**Band gap screening of crystals of space group R3**

We search 11 crystals of space group R3 for a band gap of 4.42 eV within 0.20 eV, running HSE06@PBE in GPAW 26.7.0 on one candidate after another. A prior PBEsol relaxation fixes the structures used here.

The table below lists the known mean atomic mass of each candidate.

| candidate | mean atomic mass (u) |
|---|---|
| ZnCdSi2S6 | 42.6 |
| Ga8AsP7 | 53.1 |
| Mg6TeSeS4 | 40.1 |
| Mg2SiGeO6 | 24.5 |
| LaY3O6 | 50.2 |
| CaZn5O6 | 38.6 |
| Nb2GeO6 | 39.4 |
| MgZn5O6 | 37.3 |
| Al2Ga3InP6 | 47.0 |
| ZnCd5Te6 | 116.1 |
| ZnCd5Se6 | 91.8 |

Within crystals of space group R3, a higher mean atomic mass mostly means a smaller band gap, as earlier results show. This trend steers the selection.

The first candidate is Mg2SiGeO6, with a band gap of 6.47 eV.

Above target. Next comes LaY3O6, with a higher mean atomic mass (50.2 u), and the result is 5.92 eV.

Too high. The next choice is Ga8AsP7, with a higher mean atomic mass of 53.1 u, and it returns 0.55 eV.

After three runs, the search stops with no hit. The rule that guides it points to a mean atomic mass from 50.2 u to 53.1 u, and the remaining candidates all lie outside that window. LaY3O6 comes closest, with 5.92 eV.